### Finding a crystal with a target minimum direct gap among crystals of three elements

Which of 12 crystals of three elements has a minimum direct gap of 1.70 eV, within 0.10 eV? To answer this, we run r2SCAN calculations in VASP, one candidate at a time.

For every candidate, the mean atomic mass is already known. The table shows these values.

\begin{tabular}{lrr}
\hline
candidate & structure & mean atomic mass (u) \\
\hline
Ba2NCl & R-3m & 81.03 \\
K3SF & Pm-3m & 33.67 \\
Ti2GeO6 & C222 & 29.37 \\
InHO2 & Pmn2\_1 & 36.96 \\
PbZrO3 & P4mm & 69.28 \\
AgNO3 & R3m & 33.97 \\
RbNaH2 & P4/mmm & 27.62 \\
Ba2SO & Pmma & 80.68 \\
TaPO5 & C2/c & 41.70 \\
Ga4InP5 & Cm & 54.86 \\
LuScO3 & P2\_1/m & 53.58 \\
Zn7HgTe8 & Pm & 104.94 \\
\hline
\end{tabular}

Earlier results for crystals of three elements show that those with a higher mean atomic mass mostly have a smaller minimum direct gap. I use this to guide the choice.

1. We begin the search with TaPO5. Its minimum direct gap comes out as 4.14 eV.
2. Because the result is too high, we move to a higher mean atomic mass and choose Zn7HgTe8 (104.94 u). Its result is 1.27 eV.
3. This is below the target, so we pick a crystal with a lower mean atomic mass next: Ba2NCl, with a mean atomic mass of 81.03 u. It gives 1.26 eV.
4. For Ba2NCl, the result departs from the target, which the rule of thumb does not predict. Other factors besides the mean atomic mass play a role, so we continue. With the result below the target, we turn to a lower mean atomic mass. The candidate PbZrO3 has a mean atomic mass of 69.28 u and gives 3.06 eV.
5. From a linear estimate based on the last two results, we expect the target near a mean atomic mass of 78.16 u. The nearest remaining candidate is Ba2SO, at 80.68 u, which yields 1.73 eV.

This matches 1.70 eV within the tolerance, so the search ends here after five runs.